The question here is at which volume per atom the pressure of Re (diamond) reaches 1.6 GPa, within 3.0 GPa. We answer it with PBE calculations in the unnamed code. You can choose from 19.86, 21.666, 23.471, 24.374 and 25.277 Å³. Other settings cannot be run.

The first run, at 25.277 Å³, gives −15.8 GPa. So far the value is too low, and a smaller volume means a higher pressure. That points to 24.374 Å³ as the next setting, and it gives −11.6 GPa.

From the last two runs, a linear estimate lands at about 21.54 Å³. The closest setting we have is 21.666 Å³. There the value is 7.9 GPa. The target lies between the results at 21.666 Å³ and 24.374 Å³, so we try 23.471 Å³, which sits between them. It gives −6.4 GPa. No available setting meets the target. Neighbouring settings 21.666 Å³ and 23.471 Å³ bracket 1.6 GPa, yet both results fall outside the tolerance. Of the two, 21.666 Å³ comes closest at 7.9 GPa, and linear interpolation puts the target near 22.46 Å³.